The aim here is a density of 5.60 g/cm³ for TaCu3S4 (P-43m), to within 0.07 g/cm³, by adjusting the share of S replaced by Se. Each trial is a calculation with PBEsol in Quantum ESPRESSO. Only the following settings can be computed: 0, 25, 50, 75 and 100 %.

A first calculation at 75 % yields 6.25 g/cm³. The value is above the target, but from one run we cannot yet tell which way the setting should change. A second run at 50 % gives 5.92 g/cm³.

If the result changed in a straight line, the target would lie at about 26 %. The run at 25 %, the nearest available setting, gives 5.58 g/cm³. This is close enough to the target of 5.60 g/cm³, so the search stops after three runs.